Searching among crystals that contain palladium for a given volume per atom

The question is which of 10 crystals that contain palladium has a volume per atom of 18.69 Å³ to within 0.30 Å³. The volume per atom is obtained candidate by candidate from PBEsol calculations in VASP. For each candidate, the mean atomic mass is known in advance, as the following table shows.

```
candidate   structure  mean atomic mass (u)
Pd2Sb2PCl        P2_1                    87
NaLaPd10       P6/mmm                   102
ScPdSi          P-62m                    60
LiAl2Pd       Heusler                    42
Pd2Pt2SiGe       Pmmm                   117
MnPd             C2/m                    81
PdPtTe2         P-3m1                   139
AuPd2Sn          Ama2                   132
Co3PdSi8         Pmmm                    42
LaCdCuPd        F-43m                   105
```

To decide which candidate to try, we rely on earlier results for crystals that contain palladium, in which those with a higher mean atomic mass mostly also have a larger volume per atom.

The first candidate is Pd2Pt2SiGe, whose volume per atom comes out at 15.75 Å³.

The value is too low. A higher mean atomic mass should help, so we take PdPtTe2, whose mean atomic mass is 139 u, and obtain 21.22 Å³.

A linear estimate based on the last two results gives a mean atomic mass of about 129 u, and AuPd2Sn, with 132 u, is closest among the remaining candidates. Its result is 16.49 Å³.

After three runs, the search stops without finding the crystal it was meant to find. The rule behind the search and the values obtained so far place the wanted mean atomic mass between 132 u and 139 u, but no remaining candidate has a mean atomic mass in that range. Of the crystals computed, AuPd2Sn came closest, with 16.49 Å³.